To find a lattice parameter a of 4.8859 Å within 0.0400 Å among 9 crystals of space group P-43m that contain nitrogen, we calculated the candidates one at a time with r2SCAN in the unnamed code. Here is the mean atomic mass of every candidate, known beforehand:

| candidate | mean atomic mass (u) |
|---|---|
| Sc3GaN4 | 33 |
| ScB3N4 | 17 |
| Sc3AlN4 | 27 |
| ZnGa3N4 | 41 |
| ScGa3N4 | 39 |
| Ga4P3N | 48 |
| Al3BN4 | 18 |
| AlB3N4 | 14 |
| GaAl3N4 | 26 |

Earlier results for crystals of space group P-43m that contain nitrogen show that those with a higher mean atomic mass mostly have a larger lattice parameter a. This helps decide which candidate to try next.

A first calculation for Al3BN4 gives a lattice parameter a of 4.1922 Å. Since that is too low, we pick ZnGa3N4, whose mean atomic mass is higher at 41 u. Its result is 4.5115 Å. Too low. We move to a higher mean atomic mass and try Ga4P3N (48 u), which gives 5.2149 Å. No match this time. For the target (4.8859 Å), the results and the selection rule point to a mean atomic mass somewhere between 41 u and 48 u, and none of the candidates left to try lies there. Closest so far: Ga4P3N, with 5.2149 Å.